The aim is to identify the pressure for which Mg3Zn2Be3S8 (C2/m) exhibits a volume per atom of 14.50 Å³ within 0.10 Å³. The calculations employ MACE-MPA-0 as implemented in MACE. The set of settings at which runs were possible comprises 0, 2, 4 and 8 GPa and no others.

The search starts at 0 GPa and returns 17.43 Å³.

The current value is too high. As pressure lowers the volume per atom, the appropriate next setting is 2 GPa, for which the calculation returned 16.80 Å³.

From a linear estimate through the last two points, the target is expected near 9.3 GPa. We therefore run at 8 GPa, the closest available setting, and obtain 14.53 Å³.

At 8 GPa, the result of 14.53 Å³ satisfies the target of 14.50 Å³, concluding the search after three runs.